The share of As replaced by Sb at which the Young's modulus of InAs (zinc blende) reaches 42.3 GPa, within 1.0 GPa, was sought by calculations at the PET-OMat-S level with UPET. No runs can be carried out except at 0, 25, 50, 75 and 100 %.

The first run, at 50 %, gave 54.5 GPa. The first value lies above the target. To establish which way to proceed, a second run was carried out at 75 %. The result was 48.1 GPa. A linear estimate from the two most recent runs gives about 98 %. Since 100 % is the nearest available setting, it was used. The result was 42.9 GPa. The target of 42.3 GPa is thus met within the tolerance, and the search is ended after three runs.